### Finding the thickness of a film with (10-10) faces that sets the work function of AlCu (R-3m)

This search looks for the thickness of a film with (10-10) faces at which AlCu (R-3m) has a work function of 4.445 eV, within 0.006 eV. Each run uses PBE in Quantum ESPRESSO 7.5. Runs are available only at 4, 4.8, 5.6 and 6.4 Å.

The first setting is 4.8 Å. It gives 4.413 eV. The value is below the target. The direction is not yet known. A second run at 6.4 Å gives 4.315 eV. The result moved away from the target. A run on the other side, at 4 Å, gives 4.443 eV. This value lies close enough to the target of 4.445 eV. The search is complete.